At what biaxial strain in the (11-20) plane does Zr2Al3C4 (P6_3/mmc) reach a density of 4.826 g/cm³, within 0.010 g/cm³? Calculations with PBE in VASP 6.6.1 can answer that, as follows. The set of settings is fixed at -2, -1, 0, +1 and +2 %, and runs outside that set are not possible.

The first calculation is at 0 % and yields 4.752 g/cm³. So far the result is too low, and because stretching a crystal usually lowers its density, the search moves to -2 %. That run gives 4.894 g/cm³. A linear estimate based on the last two runs suggests -1.0 %. The closest setting is -1 %, and the calculation there gives 4.823 g/cm³. That counts as a match for the target, and the search is finished after three runs.